Using PBEsol in VASP 6.6.1, we look for the share of Sn replaced by Si at which SnO2 (rutile) has an effective electron mass of 0.18 mₑ, give or take 0.01 mₑ. The available settings are 0, 25, 50, 75 and 100 %. Calculations at any other setting cannot be requested.

The first run, at 50 %, gives 0.28 mₑ.

The result lies above the target. A second run at 75 % is needed to find the direction, and it gives 0.34 mₑ.

The linear estimate from the last two runs is about 8 %, so the next run is at 0 %, the nearest available setting. It gives 0.18 mₑ.

The result is within the tolerance, which ends the search.